Sought: which of 12 crystals that contain tin has an elastic constant C11 of 244 GPa, within 7 GPa. The elastic constant C11 is calculated with PET-OMat-S in UPET, one candidate at a time.

Values of mean nearest-neighbour distance from earlier calculations are given for each candidate in the table below.

```
candidate    structure  mean nearest-neighbour distance (Å)
CoNi4AgSn2         R3m                                 2.55
MnAl2FeSn2       P-4m2                                 2.60
Ti6GaSn          P-6m2                                 2.88
Ru3Sn2            R-3m                                 2.74
In2NiSn        Heusler                                 3.06
Ni7Pd2Sn3         P3m1                                 2.55
MgSnN2           P-4m2                                 2.10
Pr2SnPb2        P4/mbm                                 3.17
Si3Ge2Sn2C3        R3m                                 2.11
Sn5Te4S         I4/mmm                                 3.06
Mg2PtSn       P6_3/mmc                                 2.72
Cr3Fe3Sn2        P-6m2                                 2.50
```

Among crystals that contain tin, a larger mean nearest-neighbour distance has mostly gone with a lower elastic constant C11 in earlier results. The choice is guided by this.

First candidate: CoNi4AgSn2. Result: 214 GPa.

To bring the result up, Cr3Fe3Sn2 is calculated next, with a smaller mean nearest-neighbour distance of 2.50 Å. It gives 183 GPa.

For Cr3Fe3Sn2, the result went the wrong way, contrary to expectation from the mean nearest-neighbour distance. Other factors evidently play a part. The search is continued. Since the last value falls short of the target, a candidate with a smaller mean nearest-neighbour distance is chosen. Si3Ge2Sn2C3 (2.11 Å) gives 175 GPa.

Contrary to the rule of thumb, the value for Si3Ge2Sn2C3 lies further from the target. Evidently more than the mean nearest-neighbour distance matters. The search proceeds. Since the last value falls short of the target, a candidate with a smaller mean nearest-neighbour distance is chosen. MgSnN2 (2.10 Å) gives 243 GPa.

This crystal meets the target. The search was completed in four runs.